### Adjusting share of Ge replaced by Si to reach a target transverse speed of sound for Mg2Ge (antifluorite)

Using VASP with PBE, we determined which share of Ge replaced by Si brings the transverse speed of sound of Mg2Ge (antifluorite) to 4.2 km/s, allowing a deviation of 0.1 km/s. Runs are available at 0, 25, 50, 75 and 100 % and at no other settings.

Starting at 100 %, we obtain 4.8 km/s. Since the first run was made at an extreme setting and the value obtained was too high, the remaining settings all lie on one side. Of these, 75 % is the next, and it gives 4.5 km/s. The last two values, joined by a straight line, point to about 50 %. Since 50 % is the closest available setting, it was used next and gives 4.2 km/s. As this falls within the tolerance, the search stops, having taken three runs in total.